Here the goal is a strain normal to the plane of 1.216 % for Sc4GaN5 (C2/m), within 0.100 %, and the setting to vary is biaxial strain in the (100) plane. All runs use PET-OMat-S in UPET. Keep in mind that calculations could only be done for -2, -1, +1 and +2 %.

The first run, at +2 %, gives -1.170 %. Here the physics helps: a crystal that is stretched in a plane usually gets thinner across it. With the current value too low, the search moves to +1 %, giving -0.601 %. Drawing a straight line through the last two points puts the target near -2.2 %. At -2 %, the closest setting available, the result is 1.275 %. That is within tolerance of the target, so the search stops here.

If you want to check the numbers, every run is in the table below, in the order of the steps above.

```
strain (%)  normal strain (%)
2                      -1.170
1                      -0.601
-2                      1.275
```